The target is a density of 6.12 g/cm³ for MnGeO3 (R-3), within 0.02 g/cm³. The corresponding pressure is located by a sequence of PBEsol calculations in VASP. The set of settings at which runs are possible is limited to 0, 5, 10, 15 and 20 GPa.

The search begins at 0 GPa, where the value is 5.62 g/cm³.

The current value is too low. It is known that pressure raises the density. The search therefore moves to 5 GPa, which yields 5.77 g/cm³.

The straight line through the two most recent results meets the target at roughly 16.7 GPa. At 15 GPa, the nearest setting that can be used, the calculation gives 6.04 g/cm³.

Linear estimation from the last two results places the target near 18.0 GPa. The closest setting available is 20 GPa, where the value is 6.16 g/cm³.

The target, 6.12 g/cm³, lies between the results for 15 GPa and 20 GPa, which are neighbouring settings, but neither result is within the tolerance. The closest is 20 GPa, with 6.16 g/cm³. A linear interpolation between the two results reaches the target at about 18.3 GPa.